Ionisation energy among films that contain phosphorus

Calculations with HSE03 in VASP, done one candidate at a time, are used to find which of 9 films that contain phosphorus has an ionisation energy of 5.534 eV within 0.030 eV. The geometries used here come from an earlier relaxation with PBE. Each candidate's band gap, taken from earlier calculations, is shown in the following table.

| candidate | crystal structure | film | band gap (eV) |
|---|---|---|---|
| In2PN(11-20) | P3m1 | 7.8 Å | 1.04 |
| InP(10-10) | wurtzite | 10.9 Å | 1.51 |
| B2SbP(11-20) | P3m1 | 8.7 Å | 0.77 |
| In3AsP2(100) | I-4m2 | 4.3 Å | 2.18 |
| Na3P(0001) | P6_3/mmc | 13.3 Å | 0.86 |
| Ga2SbP(100) | Pmn2_1 | 8.3 Å | 1.72 |
| AlGa2SbP2(11-20) | P3m1 | 6.1 Å | 0.71 |
| Al5As2P3(11-20) | R3m | 7.9 Å | 1.79 |
| Al2In2AsP3(11-20) | – | 8 Å, As at the surface | 1.93 |

Earlier results for films that contain phosphorus show that those with a larger band gap mostly have a higher ionisation energy. This guides the choice among the candidates. For Na3P(0001), the first candidate, the calculation gives 2.905 eV. The value is below the target. A candidate with a larger band gap, In3AsP2(100) at 2.18 eV, gives 5.535 eV. This is the crystal the search was looking for, found after two runs.